### Searching crystals that contain oxygen for a target density

We search 14 crystals that contain oxygen for a density of 5.2 g/cm³ within 0.2 g/cm³, running PBE in VASP 6.6.1 for one candidate after another. The mean atomic mass of each candidate is already known:

| candidate | structure | mean atomic mass (u) |
|---|---|---|
| ZrTiO4 | Cmmm | 33.85 |
| Cr2CoO4 | spinel | 32.42 |
| Ba2MgWO6 | Fm-3m | 57.88 |
| Sr3Fe2NiO6 | P4/mmm | 44.10 |
| CeSiO4 | I4_1/amd | 38.70 |
| AgSn2SbO6 | R3 | 56.30 |
| NaHO | P2_1/m | 13.33 |
| Ge2Bi2O7 | Fd-3m | 61.38 |
| Sc2O3 | P6/mmm | 27.58 |
| Ta2VO6 | P4_2/mnm | 56.54 |
| V3RuO6 | R3m | 34.99 |
| Sr2Zr2Se5O | Amm2 | 76.85 |
| CaNdTaZnO6 | F-43m | 52.66 |
| CeH3O3 | P6_3/m | 27.31 |

The choice of candidate follows a trend seen in earlier results for crystals that contain oxygen: a higher mean atomic mass mostly comes with a higher density.

1. We start with Ba2MgWO6. Its density comes out as 7.0 g/cm³.
2. The result is above the target. We move to a lower mean atomic mass and try Sr3Fe2NiO6 (44.10 u), which gives 5.4 g/cm³.

It is the crystal that was looked for, found after two runs.